Tuning the density of V (bcc) by share of V replaced by W

The question here concerns V (bcc): for what share of V replaced by W is its density equal to 19.60 g/cm³, within 0.60 g/cm³? I address it with PBEsol, as implemented in VASP 6.6.1. The available data are limited to the settings 0, 25, 50, 75 and 100 %.

The first run, at 50 %, gives 13.75 g/cm³.

This is too low. Since one run does not tell me in which direction to move, I made a second run at 100 %, which gives 19.42 g/cm³.

That is close enough to 19.60 g/cm³, and the search is complete.